We look for a Young's modulus of 297 GPa, within 9 GPa, among 12 crystals that contain scandium. The Young's modulus is calculated with PET-OMat-S in UPET, one candidate at a time. We already know the formation energy of each candidate from earlier calculations:

```
candidate    structure  formation energy (eV/atom)
ScGaInBN4         P2/m                      -0.510
ScAl2In3N6          Cm                      -0.679
ScAlSeS2          P2/m                      -1.152
Sc3Al3In2N8       C2/m                      -1.012
Sc4AlInRu2        Pmmm                      -0.565
YSc3N            Pm-3m                      -0.542
Y2Sc3AlN6         Pmmm                      -1.621
Y4ScAs5           I4/m                      -1.504
ScNi6C2S2           Pm                      -0.191
ScAlN2            R-3m                      -1.545
Y3Sc4N7           C2/m                      -1.842
Sc4GaN5           I4/m                      -1.550
```

Earlier results for crystals that contain scandium link the two properties the opposite way: a higher formation energy mostly comes with a lower Young's modulus. This holds for crystals that contain scandium, and we use it to guide the choice.

We begin with Sc4AlInRu2 and get 132 GPa.

We are below the target. So we look for a lower formation energy. Y4ScAs5, at -1.504 eV/atom, gives 118 GPa.

Y4ScAs5 moved us away from the target. The formation energy alone does not decide the result. The search continues. We are below the target. So we look for a lower formation energy. Y3Sc4N7, at -1.842 eV/atom, gives 309 GPa.

We are above the target. So we look for a higher formation energy. Y2Sc3AlN6, at -1.621 eV/atom, gives 299 GPa.

The search is over after four runs: this crystal is the one we were looking for.